Adjustment of strain along [010] under uniaxial stress to reach the required uniaxial stress of CoIr2RuSi8 (P2/m)

The task was to find the strain along [010] under uniaxial stress at which the uniaxial stress of CoIr2RuSi8 (P2/m) reached 1.080 GPa, within 0.100 GPa. This was determined with PBE calculations in VASP. Runs were restricted to -3, -1.5, +1.5 and +3 %.

At −3 %, the initial run yielded −1.750 GPa. It was known that more stretching needs more tensile stress. As the current value was too low, the search moved to −1.5 %, which gave −0.778 GPa. The last two runs, joined by a straight line, indicated about +1.4 %. At +1.5 %, the closest available, the result was 0.725 GPa. The result moved toward the target without reaching it. The search continued to +3 %, which gave 1.392 GPa. Although 1.080 GPa fell between the results for +1.5 % and +3 %, neither was within the tolerance, and these two settings were adjacent. The closest run was +3 %, which gave 1.392 GPa. By linear interpolation, the target corresponded to about +2.3 %.